At which thickness of a film with (110) faces does the ionisation energy of HgTe (zinc blende) reach 4.54 eV, within 0.01 eV? Calculations with PBE in PySCF 2.15.1 answer this. All calculations start from structures relaxed with PBEsol. The available settings are limited to 6.9, 9.2, 11.5 and 13.8 Å.

The first run is at 13.8 Å and gives 4.45 eV. The first run used a setting at one end of the range. Its value was too low. Only settings on one side remain. The next run uses 9.2 Å. It gives 4.52 eV. The result is still short of the target, though it moved the right way. The next run, at 6.9 Å, gives 4.54 eV. This matches the target of 4.54 eV within the tolerance. The search stops here.